### Biaxial strain in the (100) plane as a control on the mean nearest-neighbour distance of Au3Pd (C2/m)

We sought the biaxial strain in the (100) plane at which the mean nearest-neighbour distance of Au3Pd (C2/m) reached 2.855 Å to within 0.002 Å, using PBE calculations in VASP. Runs were possible only at 0, +0.8, +1.6 and +2.4 %.

We started at 0 %, which gave 2.863 Å. Because the first run, at an extreme setting, already gave a value that was too high, the search could only move in one direction. +1.6 % came next and gave 2.850 Å. A straight line through the last two runs reached the target at about +0.98 %. The nearest available setting was +0.8 %, which gave 2.858 Å. The target of 2.855 Å fell between the results of two adjacent settings, +0.8 % and +1.6 %. Neither was within the tolerance, so the search found no setting. The closest result, 2.858 Å, came from +0.8 %. A linear estimate placed the target near +1.10 %.